# Adjusting the biaxial strain in the (0001) plane to give Zr3CN (R3c) a chosen density

The question here is at which biaxial strain in the (0001) plane the density of Zr3CN (R3c) reaches 6.29 g/cm³, within 0.02 g/cm³. Calculations with PBE in ABINIT answer it. Keep in mind that we can only run the calculations at 0, +1.2, +2.4 and +3.6 %, so the answer has to be one of those settings.

Starting at +2.4 %, the value is 6.41 g/cm³. The current result is too high, and stretching a crystal usually lowers its density. Putting those two together, the next setting to try was +3.6 %. It gave 6.30 g/cm³. This result is within the tolerance, which ends the search.